The question was at which biaxial strain in the (0001) plane the mean nearest-neighbour distance of Zn3Hg3Te5Se (P3m1) reached 2.6676 Å, within 0.0007 Å. We answered it with PBEsol calculations in GPAW. The answer had to come from runs at 0, +0.5, +1 and +1.5 %. Those were the only settings allowed.

At 0 %, the first run gave 2.6528 Å. So far the result was too low. It is known that stretching a crystal usually moves its atoms apart. That pointed to +0.5 % as the next setting. The run gave 2.6578 Å. From the last two runs, a straight line gave about +1.48 %. We took +1.5 %, the closest available. It gave 2.6673 Å. This lay within the tolerance of the target, so we stopped.